Take TiIr (CsCl type). We change its pressure until the volume per atom is 14.340 Å³, within 0.030 Å³. The calculations are AM05, done in VASP. The catch is that runs exist for 0, 4, 8 and 12 GPa and for nothing in between.

Start with 0 GPa. The value comes out at 14.586 Å³. Right now we are too high. From physics, pressure lowers the volume per atom. So the next run should use 8 GPa. That run gives 14.135 Å³. From a straight line through the last two runs, the target sits at roughly 4.4 GPa. Running at 4 GPa, the closest option, gives 14.351 Å³. That result falls inside the tolerance. The search ends here, with three runs in total.